At which strain along [100] under uniaxial stress does the density of Al2Ru (I4/mmm) come to 6.08 g/cm³, within 0.01 g/cm³? This is determined with PBE in GPAW 26.7.0. No settings other than -1, 0, +1 and +2 % were considered in the runs.

At -1 %, the first run yields 6.13 g/cm³. The result is too high, and stretching a crystal usually lowers its density. The next setting is therefore 0 %, for which 6.11 g/cm³ is obtained. The direction was correct, though the target was not yet reached. At +1 %, further along, 6.08 g/cm³ is obtained. The target is thus met within the tolerance after three runs.